Thickness of a film with (010) faces and the ionisation energy of KCSN (Pbcm)

Target: an ionisation energy of 5.781 eV for KCSN (Pbcm), within 0.001 eV. Variable: thickness of a film with (010) faces. Method: vdW-DF-C09 in SIESTA. Before these calculations, the structures were relaxed with PBEsol. The calculations can be done at 6.6, 9.9, 13.1 and 16.4 Å and at no other setting.

A first calculation at 16.4 Å yields 5.764 eV. A value that is too low at an end setting leaves one direction open. The search takes that direction. 9.9 Å gives 5.783 eV. The target falls between the runs at 9.9 Å and 16.4 Å. Next: 13.1 Å, with 5.781 eV. That meets the tolerance, and the search stops after three runs.

All runs are collected below. They appear in the order in which they were made.

| thickness (Å) | ionisation energy (eV) |
|---|---|
| 16.4 | 5.764 |
| 9.9 | 5.783 |
| 13.1 | 5.781 |